Calculations with PET-OMat-S in UPET are made, one candidate after another, to find which of 13 crystals of space group Pm that contain germanium reaches a bulk modulus of 152.3 GPa within 2.0 GPa.

The table below gives, for each candidate, the volume per atom obtained in earlier calculations.

```
candidate     volume per atom (Å³)
Ti3PtSi3Ge                   16.17
Co3W3Si2GeSn                 14.79
CoNiSiGe                     12.70
Ti4Nb4Si5Ge3                 16.01
Ni2Pd2SiGe3                  14.84
Ni3Pt5Si3Ge                  14.24
NiPd2PtSi3Ge                 14.82
ZrSi7Ge3C5                   13.75
CoPdSiGe                     14.04
Ti2Pt2Si3Ge                  15.83
CoNi2Si2Ge                   12.05
Co3NiSi3Ge                   12.23
Be2Ge2As3P                   19.75
```

The selection is guided by a trend found earlier for crystals of space group Pm that contain germanium: those with a larger volume per atom tend to have a lower bulk modulus.

The search begins with Be2Ge2As3P. Its bulk modulus is calculated to be 67.3 GPa.

The value lies below the target. The search therefore turns to CoPdSiGe, whose volume per atom of 14.04 Å³ is smaller, and obtains 152.8 GPa.

This value agrees with the target of 152.3 GPa within the tolerance, so this crystal is the one sought.